For NiAuSn (I4/mmm), we search for the strain along [100] under uniaxial stress at which the uniaxial stress equals 1.3 GPa within 0.1 GPa. All runs use HSE06 in the unnamed code. Runs are possible at -1.5, -0.75, +0.75 and +1.5 %, and at no other setting.

At +0.75 %, the first calculation yields 0.6 GPa.

The current result is too low. We use the fact that more stretching needs more tensile stress and choose +1.5 % as the next setting. This run gives 1.3 GPa.

This matches the target 1.3 GPa within the tolerance, so no further run is needed. The search uses two runs.